Choosing the thickness of a film with (11-20) faces that gives ZnO (wurtzite) a wanted band gap

We look for the thickness of a film with (11-20) faces at which ZnO (wurtzite) has a band gap of 1.315 eV. A deviation of up to 0.020 eV is accepted. The calculations use PBE in VASP 6.6.1. We can run calculations at the following settings only: 4.9, 6.6, 8.2 and 9.9 Å.

We begin with a run at 6.6 Å. This gives 1.434 eV.

The first value lies above the target. One run cannot tell which way to move. A second run at 8.2 Å gives 1.309 eV.

That meets the target of 1.315 eV. No further runs are needed.